# Screening of crystals that contain germanium for a target formation energy

Calculations with MACE-MPA-0 in MACE were run one candidate at a time to find which of 12 crystals that contain germanium gives a formation energy of -1.7075 eV/atom within 0.0900 eV/atom.

The volume per atom of each candidate was already known from earlier calculations and is listed below.

| candidate | structure | volume per atom (Å³) |
|---|---|---|
| Co3Pd3Si2Ge | P-6 | 12.9 |
| LaYGe2O7 | C2 | 15.2 |
| In2Ge2O7 | Fd-3m | 10.9 |
| SnGeSiC | R3m | 18.8 |
| Zr2HfSi2GeN8 | Cm | 12.0 |
| ZrSi4Ge2SnO16 | Cm | 9.6 |
| Ta12GaGe3 | Fm-3 | 16.6 |
| ZrTiSi2Ge2 | C2 | 16.1 |
| HfTi2Ge3O9 | P4/mmm | 12.7 |
| Pt8SiGe3 | P-6m2 | 15.9 |
| ZrPdSi2Ge2 | C2 | 16.8 |
| Pd4Si3Ge | R3 | 14.6 |

Previous results for crystals that contain germanium had shown that a larger volume per atom was mostly accompanied by a higher formation energy, and the next pick was based on this.

Run one was done for Pt8SiGe3 and gave -0.3244 eV/atom. The value was above the target. Zr2HfSi2GeN8 followed, with a smaller volume per atom of 12.0 Å³, and yielded -0.9229 eV/atom. Since the value exceeded the target, ZrSi4Ge2SnO16 was chosen for its smaller volume per atom of 9.6 Å³. The result was -2.3901 eV/atom. By linear estimate, the target corresponded to a volume per atom of about 10.7 Å³. In2Ge2O7 was the closest remaining match at 10.9 Å³ and gave -1.7652 eV/atom. The result met the target of -1.7075 eV/atom within the tolerance, so this was the crystal being sought.